## Finding the share of Li replaced by Ag that gives Li3In2 (R-3m) the wanted volume per atom

I want to find the share of Li replaced by Ag at which Li3In2 (R-3m) has a volume per atom of 19.996 Å³, to within 0.100 Å³. The runs use PBE in the unnamed plane-wave code. The setup allows runs at 0, 33.3, 66.7 and 100 %, with no settings in between or beyond these.

The run at 100 % comes out at 20.580 Å³. The starting point was the extreme setting, and the value it produced was too high. Because no setting lies further out, the remaining candidates are all on one side. Running 66.7 % gives 20.253 Å³. Linearly, the last two runs point to about 41 %. The run at 33.3 %, as close as the settings allow, gives 19.685 Å³. No setting reaches the target of 19.996 Å³ within the tolerance. The neighbouring settings 33.3 % and 66.7 % give results on either side of it, but neither is close enough. The closest is 66.7 %, with 20.253 Å³. A straight line between the two results reaches the target at about 52 %.